Finding the pressure that gives Al (P6_3/mmc) a chosen maximum zone-centre phonon frequency without LO shift

PBEsol calculations in GPAW are used to find the pressure at which the maximum zone-centre phonon frequency without LO shift of Al (P6_3/mmc) equals 325 cm⁻¹ to within 2 cm⁻¹. Runs are available at 0, 1.5, 3 and 6 GPa and at no other settings.

At 1.5 GPa, the starting point, the calculation yields 329 cm⁻¹. The value lies above the target. One point does not show the direction of change, so we try 3 GPa next and get 340 cm⁻¹. Because the last step moved the result away from the target, we go the other way, to 0 GPa. The result is 317 cm⁻¹. No setting reaches the target of 325 cm⁻¹. It lies between the results for the neighbouring settings 0 GPa and 1.5 GPa, but neither is within the tolerance. The closest is 1.5 GPa, with 329 cm⁻¹. A straight line between the two results would reach the target at about 1.0 GPa.